The task is to identify, among 11 crystals that contain aluminium, a crystal whose volume per atom equals 21.001 Å³ within 0.600 Å³. Calculations are performed with PET-OMAD-S in UPET 0.3.1 for one candidate at a time.

To guide the search, we use the mean atomic mass, which is known for each candidate and is shown below.

```
candidate,mean atomic mass (u)
Ba2AlGaSi2H2 (Cm),53.69
AlIn3Sb2As2 (Cm),95.60
Sc6AlInN8 (P2),32.72
ZrAlAu (half-Heusler),105.06
AlIn (P4/mmm),70.90
AlInSe2 (I4/mcm),74.94
AlIn2Sb2N (Imm2),85.69
TiAl2Ru (F-43m),50.73
Ba2SrAl3Si3H3 (R3),44.21
AlInAg2Te4 (I-4),108.49
Al3Cu (R-3m),36.12
```

Earlier results for crystals that contain aluminium show that those with a higher mean atomic mass mostly also have a larger volume per atom, and this guides the choice of the next candidate.

1. The search starts with Ba2AlGaSi2H2, whose volume per atom is calculated to be 20.170 Å³.
2. The result is below the target, so we continue with AlInSe2, a candidate with a higher mean atomic mass (74.94 u), and obtain 23.931 Å³.
3. Because the last result is too high, we move to AlIn, whose mean atomic mass of 70.90 u is lower. The calculation yields 21.120 Å³.

This crystal thus meets the target within the tolerance, which concludes the search after three runs.